This search goes through 11 crystals that contain tellurium looking for a band gap of 2.989 eV within 0.100 eV. The band gap of each candidate comes from a separate PBE+D3(BJ) calculation in GPAW 26.7.0. The structures used here were relaxed beforehand with PBEsol.

The following table gives the mean atomic mass of each candidate, known before the search starts.

| candidate | structure | mean atomic mass (u) |
|---|---|---|
| BeTe | zinc blende | 68 |
| Zn6TeSe3S2 | Cm | 68 |
| Be3CdTe4 | Cm | 81 |
| Hg2Sb2Te5 | P3m1 | 143 |
| ZnTe | P6_422 | 96 |
| Mg6TeSeS4 | P3 | 40 |
| ZnCdTeSe | R3m | 96 |
| TeO2 | P4_32_12 | 53 |
| TeO2 | P2_12_12_1 | 53 |
| Ga3Te4 | Fd-3m | 103 |
| HgTe | P3_121 | 164 |

For crystals that contain tellurium, earlier calculations suggest that as mean atomic mass rises, band gap tends to fall. The choice of the next candidate follows this trend. First up is HgTe. The calculation gives a band gap of 0.355 eV. We need to go up, so we try Be3CdTe4, whose mean atomic mass of 81 u is lower. The calculation gives 2.012 eV. Since we fell short, the next choice is TeO2 (P2_12_12_1), with a lower mean atomic mass of 53 u. Its result is 2.933 eV. This crystal meets the target within the tolerance. The search took three runs in total.